The question is which of 13 crystals of two elements has a Debye temperature of 317.51 K, within 30.00 K. The Debye temperature is calculated for one candidate at a time with SevenNet-0 in SevenNet.

The table below gives the known mean atomic mass of every candidate.

| candidate | mean atomic mass (u) |
|---|---|
| Ni2W3 (P4/mmm) | 133.8 |
| Hf2V (P-6m2) | 136.0 |
| AlCo (CsCl type) | 43.0 |
| SiC (Imm2) | 20.0 |
| Al2Au (antifluorite) | 83.6 |
| AlN (rock salt) | 20.5 |
| ZrO2 (fluorite) | 41.1 |
| VAg3 (Cu3Au type) | 93.6 |
| MoB2 (P6/mmm) | 39.2 |
| Ta7In (Im-3m) | 172.7 |
| Ta3Mo2 (R-3m) | 146.9 |
| CaSe (rock salt) | 59.5 |
| CaTe3 (P4/mmm) | 105.7 |

The candidates were chosen with the help of a trend seen in earlier results for crystals of two elements: where the mean atomic mass is higher, the Debye temperature is mostly lower.

Hf2V is calculated first, and its Debye temperature comes out as 166.86 K. With the result below the target, CaTe3 is calculated next, as its mean atomic mass of 105.7 u is lower. This yields 172.52 K. The result is below the target. Al2Au, whose mean atomic mass is lower (83.6 u), is calculated next, and 198.26 K is obtained. The value lies below the target, and a candidate with a lower mean atomic mass is taken: AlCo (43.0 u), which gives 514.75 K. Fitting a straight line to the last two results gives a mean atomic mass of about 68.3 u. So CaSe is next, at 59.5 u. Its result is 284.07 K. Search outcome: no match. According to the guiding rule and the values computed so far, the wanted crystal should have a mean atomic mass in the range 43.0 u to 59.5 u. No candidate left untested falls within this range. The closest value, 284.07 K, was given by CaSe.